This entry identifies which of 12 crystals of space group C2 has a formation energy of -1.734 eV/atom, within 0.100 eV/atom. It calculates the formation energy for one candidate at a time with PBEsol in VASP. Each candidate already has a calculated mean nearest-neighbour distance from earlier work, listed here:

| candidate | mean nearest-neighbour distance (Å) |
|---|---|
| AlGa3Ag4Se8 | 2.4628 |
| Fe4SeS5 | 2.2123 |
| AlCuSb2P2 | 2.3937 |
| ZnHgSiSe2S2 | 2.2853 |
| Sn9Pb | 3.0181 |
| Zn3Si2GeP6 | 2.2930 |
| Ti2SiO6 | 1.7073 |
| Li4YTaO6 | 2.0436 |
| ZnGe3O7 | 1.7811 |
| HfTiSi3Ge | 2.5973 |
| MgZn5Al4N8 | 1.9176 |
| Li4C2SO5 | 1.5374 |

Earlier results for crystals of space group C2 show that those with a larger mean nearest-neighbour distance mostly have a higher formation energy. This guides the choice of candidates. The first result, for ZnHgSiSe2S2, is -0.474 eV/atom. That is too high, so the next candidate has a smaller mean nearest-neighbour distance: ZnGe3O7, with a mean nearest-neighbour distance of 1.7811 Å. It gives -1.670 eV/atom. This crystal is the one the search looks for, so the search stops here.